## Finding the biaxial strain in the (0001) plane that gives NiS (NiAs type) its target mean nearest-neighbour distance

We want the biaxial strain in the (0001) plane at which the mean nearest-neighbour distance of NiS (NiAs type) comes to 2.351 Å, give or take 0.002 Å. Calculations with PET-OMat-S in UPET should tell us. For this study, runs are limited to -2.4, -1.2, 0, +1.2 and +2.4 %, with nothing in between.

Our first run is at 0 %. It comes out at 2.375 Å.

So far the result is too high. We know that stretching a crystal usually moves its atoms apart, so that points to −2.4 % as the next setting. It gives 2.352 Å.

Close enough to the target of 2.351 Å, so we are done after two runs.